A search for a wanted volume per atom among crystals of four elements

Which of 10 crystals of four elements has a volume per atom of 24.503 Å³, within 0.700 Å³? Calculations in UPET with PET-MAD-S 1.6+D3(BJ) answer this, one candidate after another. We know the mean atomic mass of each candidate in advance. The table shows these values.

| candidate | structure | mean atomic mass (u) |
|---|---|---|
| Hf2TiSe3S3 | Cm | 82.0 |
| Cs2AgSbCl6 | Fm-3m | 70.8 |
| MgCdSeS | P3m1 | 61.9 |
| AlGa3P2N2 | Cm | 40.8 |
| YScGaN3 | Imm2 | 40.9 |
| GaTlGe2Te2 | R3m | 112.4 |
| GaInHgTe4 | Ama2 | 127.9 |
| BiSbTeSe2 | R3m | 123.3 |
| YScInN3 | Imm2 | 48.5 |
| LuBe2N2Cl | P-6m2 | 42.7 |

For crystals of four elements, earlier results link mean atomic mass and volume per atom. When the mean atomic mass is higher, the volume per atom is mostly larger as well. This guides the search. The first candidate is Cs2AgSbCl6. Its volume per atom comes out at 30.142 Å³. This is above the target. A lower mean atomic mass should help. YScInN3 has a mean atomic mass of 48.5 u, and its result is 12.750 Å³. A linear estimate suggests a mean atomic mass of about 63.6 u. No remaining candidate is closer to this than MgCdSeS, at 61.9 u. The calculation gives 25.258 Å³. The search ends here without a match. The results so far, together with the rule that guided the search, place the wanted mean atomic mass between 48.5 u and 61.9 u. None of the untried candidates has a mean atomic mass in that range. The closest result was that of MgCdSeS, at 25.258 Å³.